**Te (P3_121): pressure required for a target volume per atom**

For Te (P3_121), the aim is a volume per atom of 26.77 Å³, within 0.20 Å³, by adjusting the pressure. Each run is calculated with LDA in Quantum ESPRESSO 7.5. Runs could be performed at 0, 2, 4 and 8 GPa and at no other settings.

The initial run at 0 GPa yields 31.05 Å³.

It is known that pressure lowers the volume per atom. As the current value is too high, the next run uses 4 GPa and gives 28.77 Å³.

A linear estimate from the last two runs puts the target near 7.5 GPa. The closest setting available is 8 GPa, which gives 26.78 Å³.

The search thus ends after three runs, the target of 26.77 Å³ being met within the tolerance.